At what biaxial strain in the (001) plane does TiO2 (C2/m) reach a band gap of 2.783 eV, within 0.007 eV? Calculations with PBE in VASP can answer that, as follows. The set of settings is fixed at -1.6, -0.8, 0, +0.8 and +1.6 %, and runs outside that set are not possible.

A first run at 0 % comes out at 2.727 eV. That is too low, and from one run alone it is not clear which way to go, so a second run is made at -1.6 %. It gives 2.796 eV.

With the target between the values at -1.6 % and 0 %, the next setting is -0.8 %. The result is 2.762 eV. No setting hits the target. The target of 2.783 eV lies between the results for -1.6 % and -0.8 %, which are neighbouring settings, but neither result is within tolerance. The closest is -1.6 %, with 2.796 eV. A straight line between the two results reaches the target at about -1.29 %.